# A search over strain along [0001] under uniaxial stress for a chosen band gap of ZnBeS2 (P3m1)

Calculations with r2SCAN in Quantum ESPRESSO 7.5 were used to determine at which strain along [0001] under uniaxial stress the band gap of ZnBeS2 (P3m1) came to 3.464 eV, within 0.009 eV. Before these calculations, the structures had been relaxed using PBEsol. The calculations were restricted to the settings 0, +1, +2 and +3 %, and no other values were accessible.

Starting at +3 %, the first result was 3.402 eV. Since the first run was at the limit of the range and gave too low a value, every remaining candidate lay on one side of it. The following run used +1 % and returned 3.520 eV.

A linear estimate from the last two runs put the target at about +1.9 %, so the next run was made at the nearest available setting, +2 %. It gave 3.462 eV. Since this fell within the tolerance, the search stopped after three runs.